## Finding the biaxial strain in the (010) plane that gives Al3Ni2Cu3 (C2/m) the wanted mean nearest-neighbour distance

Using PET-OMAD-S in UPET 0.3.1, we looked for the biaxial strain in the (010) plane at which the mean nearest-neighbour distance of Al3Ni2Cu3 (C2/m) comes to 2.4055 Å, allowing a deviation of 0.0004 Å. Calculations are available only at -1.5, 0, +1.5 and +3 %, so the answer is limited to these settings.

We started at 0 %, which gives 2.3971 Å. Given that stretching a crystal usually moves its atoms apart, a value that is too low points toward +1.5 %, and the run there gave 2.4041 Å. Since the value moved toward the target without reaching it, we went on to +3 %, which yields 2.4052 Å. With this the target of 2.4055 Å is met within the tolerance, and the search is complete.

For reference, the runs just described are summarised below in the order in which they were performed.

<table>
<tr><th>strain (%)</th><th>mean nearest-neighbour distance (Å)</th></tr>
<tr><td>0</td><td>2.3971</td></tr>
<tr><td>1.5</td><td>2.4041</td></tr>
<tr><td>3</td><td>2.4052</td></tr>
</table>